# Choosing among crystals that contain copper to match a set minimum direct gap

We want to find, among 16 crystals that contain copper, one with a minimum direct gap of 2.94 eV, give or take 0.10 eV. Candidates are calculated one after another with HSE06 in the unnamed plane-wave code. Before these calculations, all structures had been relaxed using PBEsol. The following table lists the candidates together with their mean atomic mass, known beforehand.

| candidate | structure | mean atomic mass (u) |
|---|---|---|
| In2CuAgS4 | I-4 | 66 |
| InCuO2 | P6_3/mmc | 53 |
| NaCuH2O2 | C2 | 20 |
| Cu2SeC2SN2 | Pm | 36 |
| YCu3Se3 | R-3 | 74 |
| GaCuTe2 | I-42d | 97 |
| Cs2NbCuSe4 | Fddd | 92 |
| GaCuO2 | P6_3/mmc | 41 |
| KNa2CuO2 | I4mm | 30 |
| GaCuSe2 | I-42d | 73 |
| CuCl | zinc blende | 49 |
| AlIn2Cu3O6 | C2/m | 45 |
| ZnCu2O4 | I4_1/amd | 37 |
| ZnCu2GeSe4 | I-42m | 73 |
| LiCuIBr | P3m1 | 69 |
| AlCuC2O6 | R-3 | 21 |

The choice is guided by earlier results for crystals that contain copper, in which candidates with a higher mean atomic mass mostly have a smaller minimum direct gap.

We start with ZnCu2GeSe4, which gives 0.79 eV. This is below the target, so we move to a crystal with a lower mean atomic mass, namely AlCuC2O6 (21 u), which gives 3.46 eV. From a straight line through the last two results, the mean atomic mass we want is about 31 u. The nearest remaining candidate is KNa2CuO2 (30 u), giving 3.71 eV. With KNa2CuO2, the result moves further from the target rather than closer, so the mean atomic mass alone cannot guide the search. We keep going. Since the value is too high, a crystal with a higher mean atomic mass comes next. That is CuCl, at 49 u, and it yields 2.46 eV. The last two results, taken on a straight line, reach the target at a mean atomic mass of approximately 42 u. The candidate closest to this value is GaCuO2 (41 u), for which the result is 3.81 eV. The linear estimate from the last two results is a mean atomic mass of about 46 u. The closest remaining candidate is AlIn2Cu3O6, at 45 u, which gives 2.86 eV. This is the crystal in question, found after six runs.